The question is at which strain along [001] under uniaxial stress the band gap of SiGe5N8 (Pm) reaches 3.791 eV, within 0.010 eV. We answer it with HSE06@PBE calculations in GPAW 26.7.0. The crystal structures were relaxed beforehand with PBE, a different method from the one used here. The available runs are at -2, -1, 0, +1 and +2 % only.

Starting from −2 %, we obtain 3.817 eV. The first run used an end of the available range and gave a value above the target. Only settings on one side remain, so 0 % is run next. It gives 3.736 eV. A linear estimate through the last two runs points to about −1.4 %. We run the nearest setting, −1 %, and obtain 3.788 eV. That lands within the tolerance around the target 3.791 eV, and we stop.